Which of 13 crystals that contain germanium has a band gap of 2.67 eV, within 0.10 eV? I calculate the band gap with PBEsol in Quantum ESPRESSO, one candidate at a time. Before these calculations, I relaxed the crystal structures with a different method, PBE.

Below is the mean atomic mass of all candidates, known before the search.

| candidate | mean atomic mass (u) |
|---|---|
| Mg14SiGeN12 (I222) | 21.8 |
| SiGeSn2O8 (Pm) | 38.8 |
| Li2TaNbGe2O10 (P2_1/m) | 37.1 |
| SiGeO4 (P2_1/c) | 27.5 |
| ZrSiGeO6 (P2) | 32.0 |
| AlNi12Si2Ge (I4/mmm) | 53.8 |
| IrRuSiGe (P4mm) | 98.5 |
| SiGe (Pm) | 50.4 |
| Si5Ge6Pb (P3m1) | 65.3 |
| Ge5SnN8 (F-43m) | 42.4 |
| Ge3SnS4 (Cmmm) | 58.1 |
| TiGeO4 (P-4m2) | 30.7 |
| Si3Ge4Sn (Amm2) | 61.7 |

Earlier results for crystals that contain germanium show that those with a higher mean atomic mass mostly have a smaller band gap. I use this to choose the next candidate.

My first calculation is for IrRuSiGe, which gives 0.00 eV.

Too low. The next candidate should have a lower mean atomic mass, so I pick Si3Ge4Sn (61.7 u), which gives 0.00 eV.

Since the value is too low, I move to SiGeO4, whose mean atomic mass is lower at 27.5 u. The result is 2.63 eV.

That fits 2.67 eV within the tolerance, and the search ends after three runs.